A prescribed mean nearest-neighbour distance for Ge3Sn (P-4m2) and the biaxial strain in the (110) plane required to reach it

For Ge3Sn (P-4m2), the biaxial strain in the (110) plane is sought at which the mean nearest-neighbour distance amounts to 2.518 Å, with a tolerance of 0.001 Å. Calculations with PBEsol in GPAW serve to find it. The settings open to calculation are restricted to -1, 0, +1 and +2 %.

A value of 2.537 Å results from the first run, at +1 %.

The value obtained so far is too high. Since stretching a crystal usually moves its atoms apart, the next run is made at -1 %, which gives 2.518 Å. The tolerance is thereby met, and no further runs are needed.